Runs with PBEsol in VASP were made to find the biaxial strain in the (100) plane at which AlGaInBiSb4 (Aem2) had a density of 5.623 g/cm³, within 0.009 g/cm³. Only the settings -3, -2, -1 and 0 % were available for the runs.

The search began at 0 %, which gave 5.602 g/cm³. The run left the value too low. As stretching a crystal usually lowers its density, the setting was moved to -1 %, and the result was 5.649 g/cm³. The workflow stopped without success. Neither -1 % nor 0 %, adjacent among the available settings, gave a result within the tolerance, although the target of 5.623 g/cm³ lay between them. 0 % was the closer, giving 5.602 g/cm³. A linear estimate put the matching setting at about -0.4 %.